Dependence of the mean nearest-neighbour distance of NaI (rock salt) on share of I replaced by F

At which share of I replaced by F does the mean nearest-neighbour distance of NaI (rock salt) come to 2.7198 Å, within a tolerance of 0.0400 Å? This is established through calculations with PBEsol using VASP 6.6.1. Results can be obtained at 0, 25, 50, 75 and 100 %, and at no other settings.

A first calculation is carried out at 25 % and returns 3.0909 Å.

This value is too high, and a single run does not indicate in which direction to proceed. A second run is therefore made at 75 %, giving 2.7052 Å.

The result is therefore close enough to the target of 2.7198 Å, and the search ends after two runs.

The exact target of 2.7198 Å would, according to interpolation between the runs, be attained at about 73.1 %.